Selection from crystals of three elements by minimum direct gap

To find which of 12 crystals of three elements reaches a minimum direct gap of 1.5 eV within 0.2 eV, the minimum direct gap is calculated for one candidate after another with PBE+D3(BJ) in CP2K. The following table gives the known mean atomic mass of every candidate.

| candidate | structure | mean atomic mass (u) |
|---|---|---|
| ZnSnO2 | P4/nmm | 54.02 |
| SnSiO4 | Pmmm | 35.13 |
| Sr2SeO | R-3m | 67.55 |
| LaInTe3 | P3m1 | 127.31 |
| K2ClF | P4/mmm | 33.16 |
| AlAgS2 | P3m1 | 49.74 |
| BaNa2S2 | P-3m1 | 49.49 |
| MgGeO3 | R-3 | 28.99 |
| AlOF | Pmmn | 20.66 |
| AlIn2As3 | I-4m2 | 80.23 |
| Zn2TeS | P3m1 | 72.60 |
| GaCuBr4 | P2/m | 75.48 |

Earlier results for crystals of three elements show that those with a higher mean atomic mass mostly have a smaller minimum direct gap. This guides the choice.

1. The first candidate is GaCuBr4, with a calculated minimum direct gap of 0.3 eV.
2. This is too low, so the next candidate has a lower mean atomic mass: ZnSnO2, with 54.02 u. It gives 1.5 eV.

This is the crystal that was looked for, after two runs.